Here's the question. At what biaxial strain in the (001) plane does the isotopically pure lattice thermal conductivity at 300 K of BAs (zinc blende) reach 1408 W/(m K), within 1 W/(m K)? We answer it with PBEsol calculations in VASP. The choices are -1.5, 0, +1.5 and +3 %. Those are the only settings we can run.

Start with 0 %. It comes out at 1405 W/(m K). That's too low. One run doesn't tell us which way to go. So we try +3 % next. It gives 1217 W/(m K). Wrong way. Other side, then: -1.5 %. There we get 1408 W/(m K). Close enough to 1408 W/(m K). We can stop.